We sought the biaxial strain in the (001) plane at which Ti2TaNbRu4 (P4/mmm) had a mean nearest-neighbour distance of 2.694 Å, within 0.001 Å, and answered the question with PBE in VASP. Calculations could be performed at 0, +0.8, +1.6 and +2.4 %, and at these settings alone.

The value obtained in the first run, at +2.4 %, was 2.703 Å. Because stretching a crystal usually moves its atoms apart, and the value up to this point was too high, +1.6 % was taken as the next setting. It yielded 2.694 Å. It fell within the tolerance, so the search stopped at this point.